In this protocol the density of 10 crystals of space group Im-3 is calculated one crystal after the other with PET-OMAD-S in UPET until one of them reaches 8.513 g/cm³ within 0.200 g/cm³.

To guide the search, we use the mean atomic mass, which is known for each candidate and is shown below.

```json
[
  {"candidate": "LaRu4P12", "mean atomic mass (u)": 53.8},
  {"candidate": "LaRu4Sb12", "mean atomic mass (u)": 117.9},
  {"candidate": "Al12W", "mean atomic mass (u)": 39.0},
  {"candidate": "YOs4Sb12", "mean atomic mass (u)": 135.9},
  {"candidate": "CoSb3", "mean atomic mass (u)": 106.1},
  {"candidate": "LaFe4P12", "mean atomic mass (u)": 43.2},
  {"candidate": "IrSb3", "mean atomic mass (u)": 139.4},
  {"candidate": "LaOs4Sb12", "mean atomic mass (u)": 138.9},
  {"candidate": "LaRu4As12", "mean atomic mass (u)": 84.8},
  {"candidate": "LaOs4As12", "mean atomic mass (u)": 105.8}
]
```

Since earlier results for crystals of space group Im-3 show a higher density mostly accompanying a higher mean atomic mass, this relation serves as a guide in the search. For CoSb3, with which the search opens, the result is 7.758 g/cm³. Since the result lies below the target, we turn to a crystal with a higher mean atomic mass, namely LaRu4Sb12 at 117.9 u. It gives 8.380 g/cm³. This lies within the tolerance around the target of 8.513 g/cm³, so this crystal is the one sought, found after two runs.